Target: strain normal to the plane of CdCu2SiTe4 (I-42m) equal to 1.8 %, tolerance 0.2 %. Variable: biaxial strain in the (110) plane. Method: HSE06. Program: VASP 6.6.1. Runs are available only at the following settings: -2.4, -1.2, +1.2 and +2.4 %.

Starting at -1.2 %, the result is 0.8 %. Because a crystal that is stretched in a plane usually gets thinner across it, and the value obtained so far is too low, the search moves to -2.4 %. This run gives 1.9 %. At -2.4 %, with 1.9 %, the condition is fulfilled, and the search ends after two runs.